The question is which of 13 point defects in crystals that contain gallium reaches a substitution energy of 1.4 eV, within 0.2 eV. Candidates are calculated one after another using PET-OMat-S in UPET. From earlier calculations, change in volume per atom for each candidate is as follows.

```json
[
  {"candidate": "Mg6GaSb", "crystal structure": "Pmm2", "defect": "Sn-doped, cell of 32 atoms", "change in volume (%)": 0.05},
  {"candidate": "GaPt5P", "crystal structure": "P4/mmm", "defect": "Ag-doped, cell of 28 atoms", "change in volume (%)": 0.71},
  {"candidate": "Mg6GaCu", "crystal structure": "Amm2", "defect": "Mn-doped, cell of 32 atoms", "change in volume (%)": -1.43},
  {"candidate": "GaIn3P4", "crystal structure": "Cm", "defect": "Ti-doped, cell of 32 atoms", "change in volume (%)": -1.02},
  {"candidate": "ScGaCu2O4", "crystal structure": "P-3m1", "defect": "Sn-doped, cell of 32 atoms", "change in volume (%)": 1.09},
  {"candidate": "GaAlN2", "crystal structure": "Cm", "defect": "Cd-doped, cell of 36 atoms", "change in volume (%)": 2.88},
  {"candidate": "GaInP2", "crystal structure": "Pm", "defect": "Ge-doped, cell of 24 atoms", "change in volume (%)": 1.21},
  {"candidate": "NaLiGaH2", "crystal structure": "I4mm", "defect": "Si-doped, cell of 25 atoms", "change in volume (%)": -0.70},
  {"candidate": "GaInAsN", "crystal structure": "P3m1", "defect": "Cd-doped, cell of 36 atoms", "change in volume (%)": 0.03},
  {"candidate": "GaHg2PtPb2", "crystal structure": "R-3m", "defect": "Al-doped, cell of 24 atoms", "change in volume (%)": 2.74},
  {"candidate": "GaCo", "crystal structure": "CsCl type", "defect": "Cd-doped, cell of 32 atoms", "change in volume (%)": 1.61},
  {"candidate": "MnGa2Se4", "crystal structure": "I-4", "defect": "Cr-doped, cell of 35 atoms", "change in volume (%)": 0.02},
  {"candidate": "AlGaAsN", "crystal structure": "R3m", "defect": "Fe-doped, cell of 28 atoms", "change in volume (%)": -4.22}
]
```

Earlier results for point defects in crystals that contain gallium show that those with a larger change in volume per atom mostly have a higher substitution energy. This guides the choice. First candidate: Mn-doped Mg6GaCu, with a substitution energy of 0.5 eV. That is below the target, so the next candidate should have a larger change in volume per atom: Si-doped NaLiGaH2, whose change in volume per atom is -0.70 %. It gives 0.5 eV. Since the value is too low, Sn-doped Mg6GaSb is tried next for its larger change in volume per atom of 0.05 %. It gives -0.1 eV. For Sn-doped Mg6GaSb the value moved away from the target, against the rule of thumb. The change in volume per atom alone does not decide, and the search continues. To raise the result, the next crystal has a larger change in volume per atom: Cd-doped GaCo, at 1.61 %. Its calculation gives 1.4 eV. This is the crystal sought, and the search ends.